Here we search for the biaxial strain in its plane that brings the ionisation energy of CdF2 (single layer) to 8.582 eV within 0.009 eV, using PBE in GPAW. Our choice is restricted to 0, +1, +2 and +3 %, because these are the only settings at which a run can be done.

At +2 %, the starting point, the result is 8.658 eV. Since the result is too high and one run gives no direction, we add a run at +1 %. It gives 8.720 eV. Drawing a straight line through the last two points, we expect the target at about +3.2 %. At +3 %, the nearest setting we can use, the result is 8.587 eV. With 8.587 eV at +3 %, we are within range of 8.582 eV, and the search ends after three runs.